Out of 13 crystals of space group P-4m2, which one has a longitudinal speed of sound of 3.98 km/s within 0.10 km/s? Candidates are calculated one at a time with PET-OMAD-S in UPET to answer this.

For each candidate, the volume per atom is known from previous calculations and is shown below.

```
candidate    volume per atom (Å³)
Ga3InP4                    21.362
Zn2SeS                     20.740
Hg2SeS                     27.036
MgZnS2                     20.845
GaBAs2                     17.804
Al2AsP                     21.625
Cd2SeS                     26.384
AlBP2                      15.673
In3AgAs2Se2                27.808
ZnHgS2                     22.042
NaAgHgTe2                  29.680
GaIn3As2N2                 19.960
CdHgS2                     25.014
```

For crystals of space group P-4m2, earlier results show that the longitudinal speed of sound is mostly lower where the volume per atom is larger, so the search follows that trend. Starting with Al2AsP, the calculation gives 6.44 km/s. As the result lies above the target, the search continues with In3AgAs2Se2, where the volume per atom is larger at 27.808 Å³, and obtains 3.71 km/s. Following a linear estimate based on the last two results, a volume per atom near 27.196 Å³ should hit the target. Among the candidates left, Hg2SeS (27.036 Å³) is nearest and gives 3.01 km/s. For Hg2SeS the value went the wrong way despite the rule of thumb, which shows that the volume per atom alone does not decide the outcome. Even so, the search goes on. Being too low, this calls for a candidate with a volume per atom that is smaller. CdHgS2, at 25.014 Å³, gives 3.58 km/s. The last two results, joined by a straight line, suggest a volume per atom of about 23.595 Å³. That makes ZnHgS2 the next choice, with 22.042 Å³, and it returns 3.98 km/s. Since this meets the target value 3.98 km/s, the search is finished.